To find a crystal with a minimum direct gap of 3.5 eV within 0.1 eV among 14 crystals that contain oxygen, candidates are calculated one after another with HSEsol in VASP 6.6.1. Before these calculations, the geometries were relaxed with PBEsol. The table gives the known mean atomic mass of every candidate.

| candidate | structure | mean atomic mass (u) |
|---|---|---|
| Lu2GaInO6 | R3 | 63 |
| ZrHfTi2O8 | Pm | 41 |
| ZrPb4O6 | R-3c | 92 |
| GaIn2BiO6 | R3 | 60 |
| NaTi2BiO6 | P4mm | 42 |
| YScAl2O6 | R32 | 28 |
| SrSnO3 | cubic perovskite | 51 |
| LaScO3 | cubic perovskite | 46 |
| TiO2 | Pnma | 27 |
| TiGe2O6 | C2 | 32 |
| Mg3ZnO4 | Cmmm | 25 |
| Li2NbSbO6 | P4/mmm | 32 |
| TiGeO3 | P4mm | 34 |
| Zr3TiO8 | P-43m | 37 |

The choice is guided by earlier results for crystals that contain oxygen: in these, a higher mean atomic mass mostly comes with a smaller minimum direct gap.

The search opens with SrSnO3, at 3.8 eV.

With the result above the target, the search moves to a higher mean atomic mass and takes GaIn2BiO6 (60 u), which gives 3.5 eV.

This is the crystal sought, and the search ends.